**Crystals of space group Pmm2: picking one by its mean nearest-neighbour distance**

We have 8 crystals of space group Pmm2 and want one whose mean nearest-neighbour distance is 2.539 Å, give or take 0.030 Å. We calculate the mean nearest-neighbour distance for one candidate after another with PBEsol in VASP 6.6.1.

The table gives the mean atomic mass of each candidate, which we know from the start:

| candidate | mean atomic mass (u) |
|---|---|
| AlCd3Ir3As | 127.0 |
| Ni2SiGe | 54.5 |
| Hf2MoGeO8 | 54.5 |
| K2Al2TeSO2 | 40.5 |
| CdAg5Pb2 | 133.3 |
| Ca2TiSnO6 | 34.3 |
| Mg2ZnCdHg2Te6 | 116.1 |
| Al4NiRhRu2 | 59.0 |

Among crystals of space group Pmm2, a higher mean atomic mass mostly goes with a larger mean nearest-neighbour distance, judging by earlier results. That guides our choice here.

We begin with Hf2MoGeO8 and get 2.006 Å.

The result is below the target, so we go for a higher mean atomic mass. With AlCd3Ir3As, at 127.0 u, we get 2.627 Å.

The linear estimate from our last two results points to a mean atomic mass of about 116.7 u. We take Mg2ZnCdHg2Te6, nearest at 116.1 u, and get 2.761 Å.

With Mg2ZnCdHg2Te6, we move further from the target instead of closer. So mean atomic mass doesn't decide everything, and we go on. Since we're above the target, we try Al4NiRhRu2, with its lower mean atomic mass of 59.0 u. It gives 2.520 Å.

This crystal meets 2.539 Å, and we need to look no further.